Which of 11 crystals of space group C2/m that contain selenium has a volume per atom of 14.8 Å³, within 0.2 Å³? To answer this, the volume per atom was calculated one candidate at a time using LDA in GPAW. The following table gives the mean atomic mass of each candidate, which was known before the search.

```
candidate  mean atomic mass (u)
Ge4Te2SeS                  82.1
Hf3SnSe8                  107.2
GaSe                       74.3
ZrHf3Se8                  104.9
Hf3NbSe8                  105.0
Sb4Te5Se                  120.4
Hf3Se2S4                   91.3
Cr2FeSe4                   68.0
Hf3TiSe8                  101.3
InSe                       96.9
Sn4Te2SeS                 105.1
```

Since earlier results for crystals of space group C2/m that contain selenium show that a higher mean atomic mass generally comes with a larger volume per atom, this was used as a guide in the search.

The search begins with Hf3TiSe8, for which the calculation gives 22.6 Å³.

Because the last result is too high, GaSe was taken next, as its mean atomic mass of 74.3 u is lower, and the calculation gives 23.3 Å³.

This does not fit the rule of thumb, since the result for GaSe is further from the target, which means that more than the mean atomic mass is involved, and the search continues. Because the last result is too high, Cr2FeSe4 was taken next, as its mean atomic mass of 68.0 u is lower, and the calculation gives 14.9 Å³.

Since this result lies within the tolerance, this crystal is the one being looked for, and the search was complete after three runs.